At what biaxial strain in the (11-20) plane does LiHF2 (R-3m) have a minimum direct gap of 8.01 eV, within 0.02 eV? Calculations with PBEsol in VASP answer this. Runs exist for 0, +1.5, +3 and +4.5 % only.

A first calculation at 0 % returns 8.32 eV. Too high a value at the very first setting, which lies at one end of the range, leaves settings on one side only. Of these, +3 % is tried next and gives 8.00 eV. The search is complete after two runs, since the result lies within the tolerance.